### Searching among films that contain vanadium for a target ionisation energy

Among 8 films that contain vanadium, we look for an ionisation energy of 7.212 eV, allowing a tolerance of 0.100 eV. The ionisation energy is computed with PBE in the unnamed plane-wave code, one candidate at a time. Earlier calculations provide the band gap for every candidate. These values are collected below.

| candidate | crystal structure | film | band gap (eV) |
|---|---|---|---|
| CsVAs2Te7(100) | C2 | 5.3 Å | 0.277 |
| TaVO5(010) | P2_1/m | 5.6 Å | 2.056 |
| LuVO4(110) | I4_1/amd | 5.0 Å | 3.017 |
| V2Tl4O7(10-10) | P-3m1 | 15.8 Å | 2.714 |
| V2Cd2O7(110) | C2/m | 16.6 Å | 2.550 |
| HfVO4(110) | I4_1md | 4.7 Å | 0.204 |
| Li2VO3(010) | Cc | 4.2 Å | 0.251 |
| VMnO4(100) | Pmn2_1 | 8.6 Å | 0.218 |

In films that contain vanadium, as earlier results show, those with a larger band gap mostly also have a higher ionisation energy. The search is directed accordingly.

1. We start with VMnO4(100), which gives 5.676 eV.
2. Since the result is too low, the next candidate should have a larger band gap. We choose TaVO5(010), with 2.056 eV, and obtain 6.909 eV.
3. A linear estimate from the last two results places the target near a band gap of 2.508 eV. The closest remaining candidate is V2Cd2O7(110) (2.550 eV), which yields 7.156 eV.

The search thus ends with this crystal, which meets the target within the tolerance.